Selecting one of the crystals of space group R3m by its effective electron mass

Among 11 crystals of space group R3m, I searched for one whose effective electron mass equals 0.354 mₑ to within 0.020 mₑ, using vdW-DF-C09 calculations in SIESTA, one candidate at a time.

Each candidate's band gap was already available from earlier calculations. I list them here.

<table>
<tr><th>candidate</th><th>band gap (eV)</th></tr>
<tr><td>WS2</td><td>0.866</td></tr>
<tr><td>NaCNO</td><td>4.431</td></tr>
<tr><td>SiGe4SnN8</td><td>1.255</td></tr>
<tr><td>GeBi2Te2Se2</td><td>0.423</td></tr>
<tr><td>LiSbSO</td><td>1.472</td></tr>
<tr><td>InBiTeSe2</td><td>0.315</td></tr>
<tr><td>InBSbP</td><td>0.546</td></tr>
<tr><td>Ge2As2Te4S</td><td>0.308</td></tr>
<tr><td>Ge2Bi2Te4S</td><td>0.413</td></tr>
<tr><td>Cd5SeS4</td><td>0.781</td></tr>
<tr><td>Al2TeSe</td><td>0.998</td></tr>
</table>

For crystals of space group R3m, earlier calculations show that the effective electron mass mostly rises with the band gap: a larger band gap usually comes with a larger effective electron mass. This guided my choice.

The first candidate is NaCNO, whose effective electron mass comes out as 0.613 mₑ.

To bring the result down, I turned to LiSbSO, which has a smaller band gap of 1.472 eV. Its result is 0.455 mₑ.

Because this is too high, I picked Cd5SeS4 next, with a smaller band gap (0.781 eV). The calculation yields 0.101 mₑ.

The last two results, joined by a straight line, point to a band gap of about 1.275 eV. Among those left, SiGe4SnN8 is closest, at 1.255 eV. It yields 0.258 mₑ.

The closest value I obtained was 0.258 mₑ, for SiGe4SnN8. Taken together with the rule used to guide the search, the results so far place the band gap of the wanted crystal between 1.255 eV and 1.472 eV. Because none of the remaining untried candidates lies in that window, the search ends here without a match.